We look for a crystal with a substitution energy of 0.316 eV, within 0.070 eV, among 12 zinc-doped crystals. Candidates are calculated one at a time with SevenNet-0+D3(BJ), using SevenNet. Earlier calculations give the change in volume per atom of each candidate, as listed below.

| candidate | crystal structure | defect | change in volume (%) |
|---|---|---|---|
| In4TeSe2S | P3m1 | Zn-doped, cell of 32 atoms | −0.879 |
| Ga3InSe4 | P3m1 | Zn-doped, cell of 32 atoms | −0.076 |
| Ga2InP3 | P3m1 | Zn-doped, cell of 24 atoms | −0.127 |
| GaAgSe2 | I-42d | Zn-doped, cell of 40 atoms | −0.162 |
| CdCl2 | R-3m | Zn-doped, cell of 36 atoms | −1.155 |
| GaP | wurtzite | Zn-doped, cell of 36 atoms | 0.168 |
| Al2CdS4 | I-4 | Zn-doped, cell of 35 atoms | −0.003 |
| Ga4Se3S | P3m1 | Zn-doped, +2% biaxial strain in the (0001) plane, cell of 32 atoms | −0.468 |
| MgCd5TeSe5 | Cm | Zn-doped, cell of 36 atoms | −1.297 |
| ScAl2InO6 | P-3m1 | Zn-doped, cell of 30 atoms | 2.236 |
| Al4As3P | P-43m | Zn-doped, cell of 32 atoms | 0.107 |
| MgIn4HgS8 | F-43m | Zn-doped, cell of 56 atoms | −1.143 |

Among zinc-doped crystals, a larger change in volume per atom has mostly gone together with a higher substitution energy in earlier results, and the search uses this to choose the next candidate.

A first calculation for Zn-doped Al2CdS4 gives a substitution energy of 1.758 eV.

Since the value is too high, the next choice is Zn-doped In4TeSe2S, with a smaller change in volume per atom of −0.879 %. The result is 0.325 eV.

This crystal meets the requirement, and the search ends here.